## Adjusting the pressure to obtain a target volume per atom for ReB2 (P6_3/mmc)

To locate the pressure giving a volume per atom of 8.91 Å³ (within 0.02 Å³) for ReB2 (P6_3/mmc), a series of r2SCAN calculations was run in GPAW 26.7.0. The grid of settings comprised 0, 2, 4 and 8 GPa only.

A first calculation was made at 0 GPa and gave 9.05 Å³.

The run so far had given a value that was too high. The next setting, 2 GPa, was taken on the side indicated because pressure lowers the volume per atom. It yielded 9.00 Å³.

According to a linear estimate based on the last two runs, the target lay at about 5.6 GPa. The next run was therefore made at 4 GPa, giving 8.95 Å³.

The change was in the right direction but insufficient. Continuing to 8 GPa gave 8.85 Å³.

Between 4 GPa and 8 GPa, two adjacent settings, the results enclosed the target of 8.91 Å³, but neither came within the tolerance. The closer of the two was 4 GPa, which gave 8.95 Å³. By linear interpolation, the target would be reached at about 5.6 GPa.